For NiSi2 (fluorite), the share of Si replaced by Ge that gives a linear thermal expansion coefficient at 300 K of 13.65 ×10⁻⁶/K within 0.20 ×10⁻⁶/K is determined with r2SCAN, using VASP 6.6.1. Runs are restricted to 0, 37.5, 50, 75 and 100 %.

The first run, at 37.5 %, gives 11.28 ×10⁻⁶/K. The value falls short of the target. Since the direction is not known from a single run, a second run is made at 50 %, giving 11.44 ×10⁻⁶/K. The last step went the right way but not far enough, so 100 %, further on, is run next. It gives 13.51 ×10⁻⁶/K. With this, 13.65 ×10⁻⁶/K is reached within the tolerance, and no further setting is tried.